Matching a target minimum direct gap within crystals that contain gallium

Question: which of 11 crystals that contain gallium reaches a minimum direct gap of 0.76 eV, within 0.06 eV? I answer it one calculation at a time, with PBEsol in VASP. All structures had been relaxed with PBE first. Each candidate with its known mean atomic mass:

| candidate | structure | mean atomic mass (u) |
|---|---|---|
| Sr6GaN5 | P6_3/mcm | 55.5 |
| GaAlP2 | Cm | 39.7 |
| AlGaInN3 | Cc | 42.3 |
| Al3Ga3Fe2 | P2/m | 50.2 |
| Ga4Tl4TeSe6S | Amm2 | 108.1 |
| Al2GaInN4 | P3m1 | 36.8 |
| LuSc3Al2Ga2O12 | R3 | 34.8 |
| AlGa2SbAs2 | Imm2 | 73.0 |
| GaInCu2O4 | P-6m2 | 47.0 |
| AlGa4N5 | I-4m2 | 37.6 |
| Ga2S3 | Cc | 47.1 |

For crystals that contain gallium, I know from earlier results that the minimum direct gap is mostly smaller when the mean atomic mass is higher. I pick candidates accordingly. I begin with AlGa2SbAs2 and get a minimum direct gap of 0.18 eV. That is below the target. Next is Sr6GaN5, with a lower mean atomic mass of 55.5 u. Result: 0.27 eV. Below target. The next choice is GaInCu2O4, with a lower mean atomic mass of 47.0 u, giving 0.73 eV. This is the crystal I was looking for.